Finding the thickness of a film with (11-20) faces that gives FePt (R-3m) a chosen mean nearest-neighbour distance

We want the mean nearest-neighbour distance of FePt (R-3m) to come to 2.5335 Å, give or take 0.0020 Å, by changing the thickness of a film with (11-20) faces. Each run is a calculation with MEAM in LAMMPS. Only the following settings are available for runs: 4, 5.4, 6.7 and 8.1 Å.

A first calculation at 6.7 Å yields 2.5757 Å. Too high, but a single point says nothing about the slope. We therefore run at 4 Å, which gives 2.5331 Å. The value falls within the tolerance, so no further runs are needed. In all, the search took two runs.